This section looks for a static permittivity of 5.0, to within 0.4, among 8 crystals of space group R-3m that contain nitrogen. The static permittivity of each candidate is computed separately with PBEsol in VASP 6.6.1.

The table below lists the minimum direct gap of each candidate from earlier calculations.

| candidate | minimum direct gap (eV) |
|---|---|
| KN3 | 4.54 |
| RbN3 | 4.43 |
| Sr2BrN | 1.84 |
| ScAl2GaN4 | 2.14 |
| Al3NO3 | 4.11 |
| LiN3 | 4.12 |
| NaN3 | 4.42 |
| Li4NCl | 1.92 |

Since earlier results for crystals of space group R-3m that contain nitrogen mostly pair a larger minimum direct gap with a lower static permittivity, the candidates are chosen accordingly. The first candidate is LiN3, with a static permittivity of 8.8. This lies above the target. With its larger minimum direct gap of 4.54 eV, KN3 is calculated next and gives 4.5. Joining the last two results by a straight line gives about 4.49 eV as the minimum direct gap for the target. RbN3, with 4.43 eV, is nearest among those left and gives 4.5. Being below the target, this calls for a smaller minimum direct gap. NaN3, at 4.42 eV, gives 4.9. This crystal meets the target of 5.0 within the tolerance, and the search stops.